At which pressure does CoCuAg (Imm2) attain a lattice parameter a of 2.6163 Å, within 0.0010 Å? The question was addressed by a series of PBEsol calculations in VASP. Of all conceivable settings, runs are possible only at 0, 1.5, 3 and 6 GPa.

An initial calculation at 0 GPa resulted in 2.6261 Å. As the result is too high and pressure usually shortens the lattice parameters, the search was moved accordingly. With 3 GPa, 2.6127 Å was obtained. A linear estimate from the last two results places the target near 2.2 GPa. The closest available setting is 1.5 GPa, which gave 2.6192 Å. It was found that 2.6163 Å falls between the results for 1.5 GPa and 3 GPa, which are neighbouring settings, while neither result is within the tolerance. The search was therefore ended without a match. 1.5 GPa is the closest, at 2.6192 Å. A linear estimate places the target at about 2.2 GPa.